### Finding the share of Si replaced by Hf that gives Si3SnO8 (C2/m) a target volume per atom

This workflow looks for the share of Si replaced by Hf that brings the volume per atom of Si3SnO8 (C2/m) to 11.380 Å³, with a tolerance of 0.200 Å³. The calculations use PBE in VASP. The set of settings for which runs can be carried out is fixed to 0, 33.3, 66.7 and 100 %.

The first run, at 0 %, gives 9.069 Å³. With the first run at the edge of the available settings already too low, the search can only continue in one direction. It proceeds to 66.7 %, where the result is 11.400 Å³. The search is complete after two runs, because this value is within the tolerance.